Using HSE06 in the unnamed code, I calculate the ionisation energy of one candidate at a time until one of 11 films with (110) faces reaches 6.41 eV, within 0.10 eV. The crystal structures used here had already been relaxed with PBEsol. I start from the band gap of each candidate, known from earlier calculations:

| candidate | crystal structure | film | band gap (eV) |
|---|---|---|---|
| TiNiGe(110) | – | 8 Å, Ge at the surface | 0.4 |
| Hf2SO3(110) | – | 11 Å, S at the surface | 0.5 |
| BaSrBiCl(110) | P4/mmm | 13.2 Å | 0.8 |
| HfO2(110) | – | 11 Å, O at the surface | 5.2 |
| In5As3P2(110) | – | 11 Å, P at the surface | 1.3 |
| GaAlN2(110) | – | 8 Å, Al at the surface | 2.2 |
| Ca3CdO4(110) | P4/mmm | 11.9 Å | 3.2 |
| AlP(110) | zinc blende | 11.6 Å | 1.9 |
| Cu4SeO(110) | P-43m | 9.9 Å | 0.7 |
| YSc2N3(110) | I4/mmm | 4.6 Å | 1.4 |
| Ti2Ni2SiGe(110) | – | 8 Å, Si at the surface | 0.4 |

I choose the next candidate using a trend from earlier results: in films with (110) faces, a larger band gap mostly comes with a higher ionisation energy. First I calculate YSc2N3(110), which gives 3.42 eV. That is too low, so I turn to a crystal with a larger band gap: HfO2(110), whose band gap is 5.2 eV. It gives 6.61 eV. The result lies above the target. Next I take Ca3CdO4(110), with a smaller band gap of 3.2 eV, and obtain 4.90 eV. Here the search comes to an end with no crystal found. Everything I have computed, read together with the rule I followed, points to a band gap between 3.2 eV and 5.2 eV. None of the candidates I have left untried lies there. The closest value came from HfO2(110), with 6.61 eV.